At which biaxial strain in the (11-20) plane does the volume per atom of NiAg (R-3m) come to 14.647 Å³, within a tolerance of 0.030 Å³? This is established through calculations with PBE using CP2K. The set of permitted settings comprises 0, +1, +2 and +3 % and nothing beyond these.

A first calculation is carried out at 0 % and returns 14.474 Å³. It is known that stretching a crystal usually gives it more volume. As the value at this stage is too low, the search proceeds to +2 %, which gives 14.837 Å³.

A straight line through the last two runs reaches the target at about +1.0 %. The nearest available setting is +1 %, which gives 14.649 Å³. The value falls within the accepted tolerance, which brings the search to an end after three runs.

The complete set of runs is given in the table below, in chronological order.

```
strain (%)  volume per atom (Å³)
0                         14.474
2                         14.837
1                         14.649
```